At what share of In replaced by Al does the volume per atom of In2PO5 (P-1) reach 11.5 Å³, to within 0.1 Å³? We answer this with calculations using PBEsol in VASP. Only the settings 0, 25, 50, 75 and 100 % are open to calculation, and no values in between can be tried.

We begin at 100 % and obtain 9.8 Å³. Starting at an end of the range gave a value that was too low. That leaves a single direction to search in, and the next choice is 75 %. It yields 10.3 Å³.

A linear estimate from the last two runs puts the target near 15 %. The nearest setting we can use is 25 %, and it gives 12.4 Å³. Drawing a straight line through the last two results, we expect the target at roughly 46 %. We run at 50 %, the closest available setting, and obtain 11.5 Å³. The search is finished, since this value is close enough to 11.5 Å³. It took four runs.